## Setting share of Ru replaced by Os for a target density in TaRu (Imma)

The question is at which share of Ru replaced by Os the density of TaRu (Imma) reaches 19.220 g/cm³, within 0.200 g/cm³. Calculations with PET-MAD-S 1.6 in UPET 0.3.1 answer it. Runs are available only at the following settings: 0, 25, 50, 75 and 100 %.

The first run, at 75 %, gives 18.129 g/cm³. The target is higher. With one run only, the way to go is unclear. The next run is at 25 %. It gives 15.880 g/cm³. Drawing a straight line through the last two results gives about 99 %. The closest setting available is 100 %. It yields 19.243 g/cm³. This is close enough to the target. No further runs are needed.